From 15 crystals that contain germanium, a crystal is to be identified whose mean nearest-neighbour distance is 2.558 Å, within 0.040 Å. The mean nearest-neighbour distance is obtained one candidate at a time from rev-vdW-DF2 calculations in VASP 6.6.1. The following table gives the mean atomic mass of all candidates, as known beforehand.

\begin{tabular}{lrr}
\hline
candidate & structure & mean atomic mass (u) \\
\hline
MgSi2GeO6 & R3 & 24.9 \\
GeSnTe2 & P2\_1/m & 111.6 \\
GeSnTeSe & R3m & 99.5 \\
ZnCdGe2O4 & Cm & 48.4 \\
HfSi4Ge4C & R3m & 59.3 \\
HfGeSnC & R3m & 95.5 \\
ZnGeTeSe & P-6m2 & 86.1 \\
GeSnPbC & R3m & 102.6 \\
GeSnSe2S2 & P3m1 & 68.9 \\
MgGeO2 & P4mm & 32.2 \\
GeI4 & P-43m & 116.0 \\
GaGeBiTe4 & R3m & 123.1 \\
Ge2SeS & R-3m & 64.1 \\
GeSb4Se4 & P-3m1 & 97.3 \\
InGe2SbSe5 & R3m & 86.3 \\
\hline
\end{tabular}

The choice is guided by earlier results for crystals that contain germanium: where the mean atomic mass is higher, the mean nearest-neighbour distance is mostly larger as well.

The first candidate is GeSnPbC, whose mean nearest-neighbour distance comes out as 2.358 Å. Since the value is too low, a candidate with a higher mean atomic mass is chosen, namely GeI4 (116.0 u). The calculation gives 2.547 Å. As this agrees with the target value of 2.558 Å within the tolerance, this crystal is the one sought.